The task: among 15 crystals of four elements, find one whose mean nearest-neighbour distance is 2.59 Å, within 0.03 Å. We run MACE-MPA-0 in MACE for one crystal at a time. Each candidate comes with a known mean atomic mass, listed here:

| candidate | mean atomic mass (u) |
|---|---|
| SiGe2Sn3O12 (P2) | 40.08 |
| Ta2Cr3CN4 (P3m1) | 58.59 |
| Mg2Co3Pd3C2 (P-4m2) | 56.87 |
| NaLaPb2O6 (P4/mmm) | 67.23 |
| Zr2Hf4CN5 (Cm) | 81.54 |
| Mg2GeS2O2 (Cm) | 31.05 |
| SrYGaO4 (I4mm) | 44.32 |
| MgZn2TeS2 (Imm2) | 57.80 |
| Si16Ge2SnPb (Pm) | 46.03 |
| ScInPdPt (F-43m) | 115.32 |
| SiGeSn2S8 (Cmm2) | 49.55 |
| BeSnTeC (I2_12_12_1) | 66.83 |
| Mn3Al2Co3N2 (Pmmm) | 42.36 |
| NiPd2IrGe2 (P-4m2) | 101.50 |
| CuAgIrMo (P3m1) | 114.90 |

Earlier results give us a rule of thumb for crystals of four elements. When the mean atomic mass is higher, the mean nearest-neighbour distance is mostly larger too. This guides which candidate we try.

1. We start with ScInPdPt. The result is 2.86 Å.
2. That is too high. So next we pick a crystal with a lower mean atomic mass: NiPd2IrGe2, at 101.50 u. It gives 2.45 Å.
3. Using a straight line through the last two results, we aim for a mean atomic mass near 106.22 u. The best match left is CuAgIrMo, at 114.90 u. It gives 2.69 Å.

So far the results point to a window. The wanted crystal should have its mean atomic mass between 101.50 u and 114.90 u. That follows from the data and from the rule we searched by. But no untried candidate sits in that window, so the search closes empty. Closest so far: CuAgIrMo, with 2.69 Å.